**Candidate selection for a required estimated Vickers hardness among crystals of space group C2**

This memo sets out a search among 10 crystals of space group C2 for an estimated Vickers hardness of 4.19 GPa within 0.50 GPa, calculating one candidate at a time with SevenNet-l3i5 in SevenNet.

Values of bulk modulus from earlier calculations are available for all candidates and are given here.

```
candidate    bulk modulus (GPa)
Ga3In2N5                  152.3
Si5Ge6Sn                   71.4
Si3Ge2SnN8                204.0
Ga2In3Sb5                  34.0
Si3Ge3N8                  211.3
SiGe2Sn3N8                146.8
Ga3In2Sb5                  31.1
Al2Ga2InSb5                36.6
Ga3In2P5                   63.0
Ga3In2As5                  53.5
```

For crystals of space group C2, previous results indicate that the estimated Vickers hardness is mostly higher where the bulk modulus is higher. The choice of the next candidate follows this trend. The first calculation, for Si3Ge3N8, yields 17.98 GPa. Since the value is too high, the search moves to a lower bulk modulus and takes Ga3In2Sb5 (31.1 GPa), which yields 2.37 GPa. From the last two results, a linear estimate puts the target at a bulk modulus of roughly 52.1 GPa. Among those left, Ga3In2As5 is nearest with 53.5 GPa. It yielded 4.04 GPa. That matches the target of 4.19 GPa, so this is the crystal being looked for.